### Searching films with (100) faces for a target ionisation energy

Among 14 films with (100) faces, we seek one whose ionisation energy is 9.20 eV, to within 0.20 eV. Runs in GPAW with HSE06@PBE give the ionisation energy candidate by candidate. The geometries are those relaxed beforehand with PBE. The band gap of each candidate is known from earlier calculations and appears below.

```json
[
  {"candidate": "HfO2(100)", "crystal structure": "P4_2/nmc", "film": "12.6 Å", "band gap (eV)": 5.2},
  {"candidate": "LiGeBO4(100)", "crystal structure": "I-4", "film": "6.8 Å", "band gap (eV)": 5.1},
  {"candidate": "Cs2SnCl6(100)", "crystal structure": "Fm-3m", "film": "11.4 Å", "band gap (eV)": 4.0},
  {"candidate": "Al4N3F3(100)", "crystal structure": "C2", "film": "4.1 Å", "band gap (eV)": 1.6},
  {"candidate": "Al4GaP5(100)", "crystal structure": "I-4", "film": "8.7 Å", "band gap (eV)": 1.3},
  {"candidate": "CdSnO3(100)", "crystal structure": "C2/m", "film": "17.4 Å", "band gap (eV)": 2.1},
  {"candidate": "BaSrF4(100)", "crystal structure": "Pmn2_1", "film": "6.0 Å", "band gap (eV)": 7.8},
  {"candidate": "AlGaS3(100)", "crystal structure": "C2/m", "film": "15.1 Å", "band gap (eV)": 2.6},
  {"candidate": "MgTaNbO6(100)", "crystal structure": "P4_2nm", "film": "9.5 Å", "band gap (eV)": 4.8},
  {"candidate": "SnSiO4(100)", "crystal structure": "P2_1", "film": "9.3 Å", "band gap (eV)": 4.3},
  {"candidate": "GaIn2P3(100)", "crystal structure": "I-4m2", "film": "4.1 Å", "band gap (eV)": 2.2},
  {"candidate": "Al2GaP2N(100)", "crystal structure": "I-4m2", "film": "3.7 Å", "band gap (eV)": 2.3},
  {"candidate": "LiBeP(100)", "crystal structure": "P4/nmm", "film": "9.0 Å", "band gap (eV)": 2.0},
  {"candidate": "SnCO4(100)", "crystal structure": "I-4", "film": "4.8 Å", "band gap (eV)": 3.7}
]
```

The choice follows a trend seen in earlier results for films with (100) faces. Those with a larger band gap mostly have a higher ionisation energy.

For Al4GaP5(100), the first candidate, the calculation gives 5.98 eV.

The result falls short of the target. We move to a larger band gap and pick MgTaNbO6(100) (4.8 eV), which gives 9.16 eV.

This is the crystal sought. The search takes two runs in all.